**Screening crystals of space group P-6m2 for a given maximum zone-centre phonon frequency without LO shift**

I search 12 crystals of space group P-6m2 for a maximum zone-centre phonon frequency without LO shift of 393.64 cm⁻¹ ± 20.00 cm⁻¹, calculating one candidate after another with LDA in SIESTA 5.4.2. Earlier calculations give the volume per atom of each candidate:

```json
[
  {"candidate": "WPF", "volume per atom (Å³)": 14.15},
  {"candidate": "TaPBr", "volume per atom (Å³)": 18.66},
  {"candidate": "TaV3C4", "volume per atom (Å³)": 10.90},
  {"candidate": "VPBr", "volume per atom (Å³)": 17.03},
  {"candidate": "Sr2IBr3", "volume per atom (Å³)": 44.87},
  {"candidate": "NbSbS4", "volume per atom (Å³)": 19.50},
  {"candidate": "ZnSiN2", "volume per atom (Å³)": 11.09},
  {"candidate": "AgHgN", "volume per atom (Å³)": 17.76},
  {"candidate": "PtMoTe4", "volume per atom (Å³)": 24.47},
  {"candidate": "TiMoS4", "volume per atom (Å³)": 17.15},
  {"candidate": "NbPBr", "volume per atom (Å³)": 19.00},
  {"candidate": "NaZnCO3F", "volume per atom (Å³)": 10.67}
]
```

For crystals of space group P-6m2, earlier results show volume per atom and maximum zone-centre phonon frequency without LO shift mostly moving in opposite directions: a larger volume per atom usually means a lower maximum zone-centre phonon frequency without LO shift. I pick candidates accordingly. First, TaV3C4: 795.88 cm⁻¹. Too high. I pick NbSbS4, with a larger volume per atom of 19.50 Å³, and get 372.42 cm⁻¹. A straight line through the last two results puts the target at a volume per atom of about 19.07 Å³. Of those left, NbPBr comes nearest (19.00 Å³), and it gives 306.46 cm⁻¹. NbPBr moved the result further from the target, so the volume per atom alone is not a reliable guide. Since the value falls short, I move to a smaller volume per atom and choose VPBr (17.03 Å³). The result is 315.74 cm⁻¹. Too low. I pick WPF, with a smaller volume per atom of 14.15 Å³, and get 393.93 cm⁻¹. This is the crystal I was looking for, so the search ends here.